### Value of the biaxial strain in the (0001) plane for a chosen maximum zone-centre phonon frequency without LO shift in WMoSe2S2 (P-6m2)

For WMoSe2S2 (P-6m2), the biaxial strain in the (0001) plane is sought at which the maximum zone-centre phonon frequency without LO shift comes to 447 cm⁻¹ within 1 cm⁻¹. The runs use PET-OMat-S+D3(BJ) in UPET 0.3.1. Calculations are available only at the following settings: -3, -1.5, 0, +1.5 and +3 %.

Starting at 0 %, the value comes out as 451 cm⁻¹.

This is too high, and one run does not show which way to go. A second run at +1.5 % gives 446 cm⁻¹.

With this value inside the tolerance, the search is complete after two runs.

Exactly 447 cm⁻¹ would follow at about +1.20 %, by interpolation between the runs.